The biaxial strain in the (001) plane is varied until the calculated volume per atom of MgZn6O7 (Cm) comes within 0.01 Å³ of 12.49 Å³. All runs use PBE in VASP. The setting can take only the values 0, +0.5, +1 and +1.5 %, and no others are available for calculation.

The first run, at 0 %, gives 12.36 Å³. At this stage the result was too low. It is known that stretching a crystal usually gives it more volume. Accordingly, the search moved to +0.5 %, where the calculated value was 12.40 Å³. The straight line through the two most recent points crosses the target at about +1.62 %. A run at +1.5 %, the nearest available setting, gives 12.49 Å³. This satisfies the tolerance. In total the search comprised three runs.

A complete list of the runs, in the order in which they were made, is given in the table below.

\begin{tabular}{lr}
\hline
strain (\%) & volume per atom (Å³) \\
\hline
0 & 12.36 \\
0.5 & 12.40 \\
1.5 & 12.49 \\
\hline
\end{tabular}